We seek the biaxial strain in the (001) plane at which the band gap of Mg2SiSnN4 (I-4) comes to 3.89 eV, within 0.01 eV. Each run is a calculation with GLLB-SC in GPAW. Before these calculations, the structures were relaxed with PBEsol. Only the settings 0, +1.5, +3 and +4.5 % can be computed.

We begin at 0 %. The result is 3.98 eV. The opening run sat at one end of the range of settings. Its value is too high. This leaves only the settings on one side. The search continues with +3 %, which yields 3.81 eV.

The last two runs define a straight line. It meets the target at roughly +1.6 %, so the next run is at +1.5 %. The value is 3.89 eV. This value is close enough to the target of 3.89 eV. No further run is needed.